**Searching crystals that contain titanium for a chosen density**

Which of 12 crystals that contain titanium has a density of 7.3 g/cm³, within 0.1 g/cm³? The density is calculated for one candidate at a time with r2SCAN in VASP 6.6.1.

We already know the mean atomic mass of each candidate. These values are listed here.

\begin{tabular}{lrr}
\hline
candidate & structure & mean atomic mass (u) \\
\hline
HfTiNb2C4 & C2/m & 57.5 \\
Ti2CuRu & P4/mmm & 65.1 \\
TiFePbBiO6 & Imm2 & 61.6 \\
TiCo6Si3Ge3 & P-6m2 & 54.1 \\
SrTi2PbO6 & Fm-3m & 48.7 \\
Sr3Ti2RuO9 & P4/mmm & 40.2 \\
Ti3AlN4 & Pm-3m & 28.3 \\
Ti2NbMoSi4 & Pmm2 & 49.6 \\
Hf2TiNbO8 & Cmm2 & 52.1 \\
Ti2Ta2NbVSi12 & C2 & 52.1 \\
Li2TiN2 & P-3m1 & 18.0 \\
HfTi3AlN3 & P-6m2 & 48.9 \\
\hline
\end{tabular}

The choice is guided by earlier results for crystals that contain titanium. In these, the crystals with a higher mean atomic mass mostly also have a higher density.

First, Li2TiN2 is calculated. The result is a density of 3.4 g/cm³.

The result is below the target. The next choice is a crystal with a higher mean atomic mass: TiCo6Si3Ge3, at 54.1 u. It gives 7.5 g/cm³.

The result is above the target. The next choice is a crystal with a lower mean atomic mass: Hf2TiNbO8, at 52.1 u. It gives 7.3 g/cm³.

This result is within the tolerance, so this is the crystal being sought.